Which of 12 crystals that contain lithium reaches a longitudinal speed of sound of 3.407 km/s within 0.200 km/s? We answer this by calculating each candidate in turn with PBEsol in Quantum ESPRESSO. Each candidate already has a calculated mean nearest-neighbour distance, shown in the table.

\begin{tabular}{lr}
\hline
candidate & mean nearest-neighbour distance (Å) \\
\hline
LiBr (zinc blende) & 2.514 \\
LiInSi (half-Heusler) & 2.682 \\
Li3Ag (Cu3Au type) & 2.844 \\
LiAl2Ir (Heusler) & 2.594 \\
Li8Se3S (Pm-3m) & 2.513 \\
LiIn2Rh (Heusler) & 2.779 \\
Li3N (P6\_3/mmc) & 2.041 \\
LiInS2 (R-3m) & 2.627 \\
Li2S (antifluorite) & 2.449 \\
NaLiSe (P4/nmm) & 2.687 \\
Li3VO4 (I-42m) & 1.806 \\
LiC (Immm) & 1.718 \\
\hline
\end{tabular}

Among crystals that contain lithium, a larger mean nearest-neighbour distance mostly goes with a lower longitudinal speed of sound, according to earlier results. The search uses this to pick the next candidate.

The search starts with LiBr and yields 3.144 km/s. The value falls short, so we move to Li2S, with a smaller mean nearest-neighbour distance of 2.449 Å. It returns 7.178 km/s. Too high. The next candidate, Li8Se3S, has a larger mean nearest-neighbour distance (2.513 Å) and yields 5.296 km/s. The search rule, applied to the results so far, puts the mean nearest-neighbour distance of the wanted crystal between 2.513 Å and 2.514 Å. No remaining candidate has a mean nearest-neighbour distance in that window, so the screening stops here. The nearest value comes from LiBr, with 3.144 km/s.